## Mean nearest-neighbour distance of Mg4SiSnO8 (F-43m) as a function of share of Mg replaced by Zn

For Mg4SiSnO8 (F-43m), the share of Mg replaced by Zn is varied until the calculated mean nearest-neighbour distance equals 1.8820 Å within 0.0005 Å. All runs use PBEsol in Quantum ESPRESSO. Calculations are available only at the following settings: 0, 25, 50, 75 and 100 %.

The first run, at 50 %, gives 1.8762 Å.

This is below the target. As a single run does not show in which direction to move, a second run is made at 0 %. It gives 1.8731 Å.

The step proved to be in the wrong direction. A run at 75 %, on the opposite side, yields 1.8791 Å.

The last step went in the right direction but not far enough. The next run, at 100 %, gives 1.8823 Å.

This is within the tolerance of the target, and the search ends.